Search among crystals of three elements for a target effective hole mass

Among 10 crystals of three elements, which one has an effective hole mass of 1.126 mₑ, within 0.060 mₑ? PBEsol calculations in FLEUR are run for one candidate at a time. Geometries were not relaxed here. They were taken from a relaxation with r2SCAN. Earlier calculations give the band gap of each candidate:

| candidate | band gap (eV) |
|---|---|
| NaTlO2 (R-3m) | 0.7 |
| PbBrCl (P4/nmm) | 2.5 |
| YTaO4 (Cmmm) | 2.7 |
| B2PN (P3m1) | 0.3 |
| Ta2ZnO6 (P4_2/mnm) | 2.8 |
| La2Se2S (P-3m1) | 1.7 |
| B2PN (P-4m2) | 1.1 |
| CsCaBr3 (cubic perovskite) | 4.3 |
| SrMgTe2 (R-3m) | 1.7 |
| SrCaO2 (P-3m1) | 3.2 |

For crystals of three elements, band gap and effective hole mass mostly rise together: a larger band gap, a larger effective hole mass. This guides which candidate comes next.

1. Starting with La2Se2S gives an effective hole mass of 0.380 mₑ.
2. Below the target. A larger band gap is needed, so SrCaO2 comes next, with 3.2 eV. Its result is 1.076 mₑ.

That matches 1.126 mₑ. Search done after two runs.